Screening crystals that contain tin by net spin moment per atom

Question: which of 12 crystals that contain tin has a net spin moment per atom of 0.46 μB, within 0.04 μB? The net spin moment per atom is calculated with LAK in VASP, one candidate at a time. The geometries come from a prior relaxation with PBEsol. Each candidate's density of states near the Fermi level, as found in earlier calculations, is given in the table.

| candidate | structure | DOS within 0.2 eV of the Fermi level (states/eV per atom) |
|---|---|---|
| Co3Sn2S2 | R-3m | 0.26 |
| MnSn2 | I4/mcm | 0.46 |
| FeRu2Sn | Heusler | 0.44 |
| CoCuAgSn | F-43m | 0.28 |
| CaMnSn | P4/nmm | 0.56 |
| VGeSnC | P3m1 | 0.43 |
| Co4GeSn | P-6m2 | 1.03 |
| MnCoSn2 | Heusler | 1.03 |
| GaFe4Os2Sn | Amm2 | 0.42 |
| MnPtSn | half-Heusler | 0.47 |
| La2FeSnS6 | Fm-3m | 0.37 |
| Nd2NiSnO6 | P4/mmm | 0.46 |

The choice uses a trend from earlier results for crystals that contain tin: where the density of states near the Fermi level is higher, the net spin moment per atom is mostly larger.

The search starts with CaMnSn, which gives 1.44 μB. Too high, so next a crystal with a lower density of states near the Fermi level: Co3Sn2S2, at 0.26 states/eV per atom. It gives 0.44 μB. That is the crystal we were looking for, found after two runs.